Ta3NbO10 (P1): strain along [100] under uniaxial stress needed for a given density

The strain along [100] under uniaxial stress is sought at which the density of Ta3NbO10 (P1) comes to 7.79 g/cm³, to within 0.01 g/cm³. Runs use PET-OMat-S+D3(BJ) with UPET 0.3.1. The answer is limited to the computed settings, which are -3, -1.5, 0, +1.5 and +3 %.

A first calculation at 0 % yields 7.76 g/cm³. So far the value is too low. It is known that stretching a crystal usually lowers its density. Accordingly -1.5 % is tried next and yields 7.81 g/cm³. No available setting meets the target. The neighbouring settings -1.5 % and 0 % bracket 7.79 g/cm³, yet both results fall outside the tolerance. Setting -1.5 % comes closest with 7.81 g/cm³, and linear interpolation places the target near -0.9 %.